We determine, with BLYP calculations in VASP, the volume per atom that brings the pressure of Co (fcc) to 2 GPa within 4 GPa. The available settings are limited to 9.937, 10.369, 11.233, 11.665 and 12.097 Å³.

The first run, at 9.937 Å³, gives 22 GPa. It is known that a smaller volume means a higher pressure. With the value so far too high, the search moves to 10.369 Å³, which yields 10 GPa.

The value moved toward the target without reaching it. A run further on, at 11.665 Å³, gives -14 GPa. With the target bracketed by the runs at 10.369 Å³ and 11.665 Å³, the next setting is 11.233 Å³, which gives -8 GPa. Between the adjacent settings 10.369 Å³ and 11.233 Å³ the result crosses 2 GPa, but neither run is within the tolerance. Of the two, 10.369 Å³ comes closest with 10 GPa. Interpolating linearly, the target would be reached near 10.75 Å³.

The table below lists all runs described above, in the order in which they were performed.

| volume per atom (Å³) | pressure (GPa) |
|---|---|
| 9.937 | 22 |
| 10.369 | 10 |
| 11.665 | -14 |
| 11.233 | -8 |